I wanted to find which of 10 crystals of space group P4/nmm has a basal-plane Drude plasma energy of 4.2 eV, within 0.2 eV, calculating the basal-plane Drude plasma energy for one candidate at a time with PBEsol in the unnamed code.

The Fermi velocity of each candidate is known from earlier calculations and is listed below.

| candidate | mean Fermi velocity (×10⁵ m/s) |
|---|---|
| PdRu | 4.633 |
| TiAl | 3.231 |
| NiRu | 3.503 |
| AlAg | 8.826 |
| TiNi | 2.274 |
| TaRe | 3.907 |
| InCu | 11.083 |
| WMo | 5.285 |
| PtRu | 5.375 |
| AlCu | 9.008 |

Among crystals of space group P4/nmm, earlier results indicate that a higher Fermi velocity usually comes with a higher basal-plane Drude plasma energy. This tells me which candidate to try.

I began with WMo, whose basal-plane Drude plasma energy I calculated as 7.7 eV. The result is above the target. Next came TiNi, with a lower Fermi velocity of 2.274 ×10⁵ m/s, which gave 4.2 eV. This is the crystal the search was meant to find, and no further candidates need checking.